## Search for a target longitudinal speed of sound among crystals that contain silicon

This record addresses the following question: which of 10 crystals that contain silicon has a longitudinal speed of sound of 4.1 km/s, within 0.2 km/s? The longitudinal speed of sound is calculated for one candidate at a time with PET-MAD-S 1.6 in UPET 0.3.1.

For reference, the mean nearest-neighbour distances of the candidates, taken from earlier calculations, are as follows.

\begin{tabular}{lr}
\hline
candidate & mean nearest-neighbour distance (Å) \\
\hline
ZrHf3Si4C8 (Cm) & 1.96 \\
W3MoSi8 (P2/m) & 2.59 \\
SiGeSn2 (R3m) & 2.60 \\
Si4GeC (Imm2) & 2.17 \\
Si4SnC5 (Cm) & 1.91 \\
PdPtSi2 (P2\_1/m) & 2.43 \\
Si5Sn (R32) & 2.60 \\
Cu2HgSiSe4 (I-42m) & 2.38 \\
HfSi4C5 (Cm) & 1.90 \\
Si4SnC5 (I-4) & 1.92 \\
\hline
\end{tabular}

For crystals that contain silicon, earlier results indicate that mean nearest-neighbour distance and longitudinal speed of sound mostly move in opposite directions. Candidates with a larger mean nearest-neighbour distance are therefore expected to have a lower longitudinal speed of sound.

Calculated first, Si4SnC5 (I-4) has a longitudinal speed of sound of 9.8 km/s. As the result exceeds the target, the next candidate should have a larger mean nearest-neighbour distance. SiGeSn2, with 2.60 Å, yields 4.0 km/s. This value lies within the tolerance, which identifies the crystal sought. The search stops after two runs.